### Controlling the volume per atom of HfN (rock salt) with the biaxial strain in the plane normal to [001]

We want to find the biaxial strain in the plane normal to [001] at which the volume per atom of HfN (rock salt) reaches 11.62 Å³, within 0.04 Å³. To answer this, we run PBEsol calculations in the unnamed plane-wave code. Calculations can be run only at the settings -2.5, 0, +1, +1.5 and +2.5 %.

We start with +2.5 % and obtain 11.88 Å³. We know that stretching a crystal usually gives it more volume. With the current value too high, this points to +1 % as the next setting, and the run there gives 11.59 Å³.

This is within the tolerance, so the search ends here. By interpolation between the runs, the exact value 11.62 Å³ corresponds to about +1.155 %.